Question: which of 11 crystals that contain silver reaches a minimum optical phonon frequency of 43.3 cm⁻¹, within 2.0 cm⁻¹? I compute candidates one by one using PET-OMat-S in UPET. Known bulk moduli from earlier calculations, one per candidate:

```
candidate          bulk modulus (GPa)
YAl3Ag2 (P6/mmm)                86.54
LiAgSnSb2 (P-4m2)               37.89
InAg2Au (P4/mmm)                84.96
LiAgCl2 (P3m1)                  23.85
Sc5NiAg4 (P4/mmm)               83.68
Mn2Al4NiAg (Pmmm)              127.36
ZnFeNiAg (Pmm2)                124.23
Mn3CuAg2 (P3m1)                 84.14
Zn3Ag3Sn2 (Pmm2)                59.30
AlAg7 (Fm-3m)                   90.90
Al8Ag2PtRu (C2)                105.69
```

Within crystals that contain silver, earlier results link a higher bulk modulus to a higher minimum optical phonon frequency in most cases. I let this steer the search. Starting with YAl3Ag2, I obtain 67.5 cm⁻¹. The result is above the target. Next is Zn3Ag3Sn2, whose bulk modulus is lower at 59.30 GPa. It gives 25.2 cm⁻¹. Too low. I pick InAg2Au, with a higher bulk modulus of 84.96 GPa, and get 61.6 cm⁻¹. From a straight line through the two latest results, the target lies near a bulk modulus of 72.06 GPa. Sc5NiAg4, with 83.68 GPa, is closest and gives 45.1 cm⁻¹. This crystal fits the requirement. Search complete.